Calculations with GFN1-xTB in tblite are used to find, among 15 crystals that contain aluminium, a crystal whose volume per atom equals 18.612 Å³ to within 0.200 Å³. Only one candidate is calculated at a time.

The mean atomic mass of each candidate is already known and is listed in the following table.

| candidate | structure | mean atomic mass (u) |
|---|---|---|
| Ga3AlAs4 | Pc | 67.0 |
| AlIn5B2P8 | Pm | 54.4 |
| Al2Ga2SbAsP2 | C2 | 56.5 |
| Al3Ga2As5 | Imm2 | 59.5 |
| AlGa2InAs4 | R3m | 72.6 |
| AlGa5As6 | P31m | 68.8 |
| Al2AsP | I-42d | 40.0 |
| Al4Ga4SbAs7 | Pm | 64.6 |
| Al5As4P | I-4 | 46.6 |
| Al3In4P7 | R3m | 54.1 |
| Al4AsP2N | R3m | 32.4 |
| Al4As2PN | I-4 | 37.8 |
| AlB3N4 | Pm | 14.4 |
| Al3Ga3SbAs5 | P3m1 | 65.5 |
| Al3InAs2P2 | P1 | 50.9 |

Among crystals that contain aluminium, earlier results indicate that the volume per atom is mostly larger where the mean atomic mass is higher. This trend was used in selecting candidates. Starting with AlGa2InAs4, a value of 23.816 Å³ is obtained. As the value exceeds the target, a candidate with a lower mean atomic mass is chosen, namely Al3InAs2P2 (50.9 u), which yields 22.515 Å³. With the result above the target, Al4As2PN is selected next for its lower mean atomic mass of 37.8 u. This yields 18.625 Å³. As this value lies within the tolerance of the target, the search among the crystals was concluded with this candidate.